Searching crystals that contain nickel for a chosen density of states near the Fermi level

Here the goal is a density of states near the Fermi level of 0.35 states/eV per atom, to within 0.03 states/eV per atom, and the candidates are 13 crystals that contain nickel. Using RPBE in Elk, we calculate them one at a time. The crystal structures were relaxed beforehand with PBEsol, a different method from the one used for these values.

The table below gives the mean atomic mass, which is known for all candidates:

<table>
<tr><th>candidate</th><th>structure</th><th>mean atomic mass (u)</th></tr>
<tr><td>NiSiC</td><td>half-Heusler</td><td>33</td></tr>
<tr><td>NiPbC</td><td>half-Heusler</td><td>93</td></tr>
<tr><td>NiCu2Sn</td><td>F-43m</td><td>76</td></tr>
<tr><td>NiRu2</td><td>C2/m</td><td>87</td></tr>
<tr><td>AlNiCu2</td><td>Heusler</td><td>53</td></tr>
<tr><td>NiSe</td><td>zinc blende</td><td>69</td></tr>
<tr><td>NiCu</td><td>R-3m</td><td>61</td></tr>
<tr><td>GaNi</td><td>CsCl type</td><td>64</td></tr>
<tr><td>MgNi</td><td>CsCl type</td><td>41</td></tr>
<tr><td>Al2Ni2CuAg</td><td>Amm2</td><td>57</td></tr>
<tr><td>TiNiWMo</td><td>F-43m</td><td>97</td></tr>
<tr><td>ZrNi</td><td>CsCl type</td><td>75</td></tr>
<tr><td>NbNiWMo</td><td>F-43m</td><td>108</td></tr>
</table>

The choice is guided by a pattern seen earlier in crystals that contain nickel. Those whose mean atomic mass is higher mostly have a higher density of states near the Fermi level. The search begins with NbNiWMo, giving 1.21 states/eV per atom. That is too high, so the next pick has a lower mean atomic mass: Al2Ni2CuAg, at 57 u. It gives 0.37 states/eV per atom. With this result, the search is over: this is the crystal we wanted, found after two runs.